### Searching crystals that contain lutetium for a given band gap

Which of 12 crystals that contain lutetium has a band gap of 1.998 eV, within 0.100 eV? The band gap is calculated with PBEsol in VASP 6.6.1, one candidate at a time. Each candidate's mean atomic mass is already available, as the table shows.

| candidate | structure | mean atomic mass (u) |
|---|---|---|
| BaNa3LuSe4 | P-43m | 77.5 |
| LuYSc2O6 | P4/mmm | 45.0 |
| LiLu4ScS8 | F-43m | 72.0 |
| LuS | wurtzite | 103.5 |
| LuZnSn | Ima2 | 119.7 |
| LuNbO2 | R-3m | 75.0 |
| Lu3CoPt2Bi3 | Imm2 | 177.9 |
| Lu3Sb5O12 | I-43m | 66.3 |
| LuCuIN | P3m1 | 94.9 |
| LuScZr2O7 | Imma | 46.8 |
| LuAsO4 | I4_1/amd | 52.3 |
| LuGa4In3O12 | R3 | 49.5 |

The choice is guided by earlier results for crystals that contain lutetium, in which a higher mean atomic mass mostly comes with a smaller band gap.

The search starts with LuGa4In3O12, which gives 1.869 eV. Too low. A lower mean atomic mass should help, so the next candidate is LuYSc2O6, with a mean atomic mass of 45.0 u. It gives 2.417 eV. The value exceeds the target, which points to a crystal with a higher mean atomic mass. LuScZr2O7 has 46.8 u, and its calculation gives 2.002 eV. This is the crystal we were looking for, so the search ends here.